Problem: which of 13 crystals of space group Pm-3m has a transverse speed of sound of 3.984 km/s, to within 0.100 km/s? We calculate the transverse speed of sound with PBEsol in VASP 6.6.1, one candidate at a time. From earlier calculations we have the following values of mean nearest-neighbour distance for the candidates.

| candidate | mean nearest-neighbour distance (Å) |
|---|---|
| Nb4CN3 | 2.198 |
| LaB6 | 1.847 |
| Ba4Te3Se | 3.428 |
| Ag4I3Br | 2.957 |
| Sc4SeN3 | 2.375 |
| Sr4Te3Se | 3.262 |
| Cs3RbI4 | 3.787 |
| Ca3GeAs | 2.941 |
| K4ICl3 | 3.250 |
| Sn4TeSe3 | 3.017 |
| YSc3Sb4 | 2.949 |
| Ca4Te3Se | 3.103 |
| Ca3GeO | 2.532 |

Previous results for crystals of space group Pm-3m indicate that the transverse speed of sound is mostly lower when the mean nearest-neighbour distance is larger. That helps us choose among the candidates. The first candidate is Sn4TeSe3, and its transverse speed of sound comes out as 2.135 km/s. The result is below target, so Sc4SeN3, with a smaller mean nearest-neighbour distance of 2.375 Å, is next. It gives 5.014 km/s. A straight line through the last two results puts the target at a mean nearest-neighbour distance of about 2.605 Å. Of the crystals left, Ca3GeO comes nearest (2.532 Å), and it gives 3.958 km/s. The search ends here, since this is the crystal we wanted.